At which strain along [11-20] under uniaxial stress does the mean nearest-neighbour distance of NbW2Mo3C6 (P3m1) come to 2.1893 Å, within 0.0005 Å? This is determined with r2SCAN in VASP. No settings other than 0, +1.5, +3 and +4.5 % were considered in the runs.

A first run at +4.5 % gives 2.1851 Å. The first run was made at the extreme setting and gave a value that is too low, so only settings on one side remain. The next run, at +1.5 %, gives 2.1921 Å. A straight line through the last two runs reaches the target at about +2.7 %. The nearest available setting, +3 %, gives 2.1891 Å. This result lies within the tolerance, so no further runs are made.